At which share of Re replaced by Os does the bulk modulus of Re (hcp) come to 396.43 GPa, within 2.00 GPa? This is determined by calculations with r2SCAN in VASP 6.6.1. The available settings are limited to 0, 12.5, 50, 87.5 and 100 %, and no runs are possible in between.

A first run at 50 % gives a value of 419.79 GPa. Since the value is too high and one run does not show the trend, the next run is at 12.5 %. Result: 402.24 GPa. A straight line through the two latest points meets the target near 0 %, so 0 % is chosen. Result: 396.42 GPa. This agrees with the target within tolerance, which ends the search.